Setting biaxial strain in the (001) plane so that V2CuO6 (P-1) has the wanted volume per atom

PBEsol calculations in the unnamed code are used to find the biaxial strain in the (001) plane at which V2CuO6 (P-1) has a volume per atom of 12.405 Å³, to within 0.020 Å³. The available settings are -2.4, -1.6, -0.8 and 0 %, and no runs can be made at other values.

Starting at 0 %, the result is 12.658 Å³.

So far the result is too high. Because stretching a crystal usually gives it more volume, the search moves to −1.6 %. The result there is 12.409 Å³. This is within the tolerance, so the search ends.